A series of r2SCAN+D3(BJ)-ATM calculations with the unnamed code was used to identify the strain along [0001] under uniaxial stress at which the density of MoN (P6_3mc) comes to 9.18 g/cm³, within 0.01 g/cm³. Calculations are available only at the following settings: -3, -2, -1 and 0 %.

The first setting, 0 %, gives a value of 9.15 g/cm³. Because stretching a crystal usually lowers its density, a value that is too low indicates on which side the target lies. The next run was therefore made at -2 % and yielded 9.21 g/cm³.

A straight line through the last two runs reaches the target at about -1.0 %. The nearest available setting, -1 %, gives 9.18 g/cm³. With the target of 9.18 g/cm³ reproduced within the tolerance, the search is complete.